This search concerns AlN (wurtzite): which uniaxial strain along x brings its pressure to 3.62 GPa, within 0.30 GPa? Each run is a calculation with PBE in the unnamed plane-wave code. Calculations are possible at -3, -1.8, -1.2 and -0.6 % and at no other settings.

The initial run at -0.6 % gives a value of 1.21 GPa.

The value obtained is too low. Physically, stretching a crystal lowers the pressure in it. The search accordingly proceeds to -1.8 %, with a result of 3.73 GPa. Since this is within the tolerance, the search is closed, having taken two runs in total.